**Strain along [110] under uniaxial stress as a control parameter for the volume per atom of InAg9SnSb (P4mm)**

Calculations with PBE in VASP are used to locate the strain along [110] under uniaxial stress at which InAg9SnSb (P4mm) has a volume per atom of 19.561 Å³, within 0.007 Å³. Calculations are available only at 0, +0.8, +1.6 and +2.4 %.

A first calculation at 0 % yields 19.419 Å³. So far the value is too low. It is known that stretching a crystal usually gives it more volume. The next run accordingly used +0.8 % and obtained 19.468 Å³. A linear estimate from the last two runs places the target near +2.32 %. The closest setting that can be used is +2.4 %, and it yields 19.564 Å³. This meets the target 19.561 Å³ within the tolerance, and no further run is needed.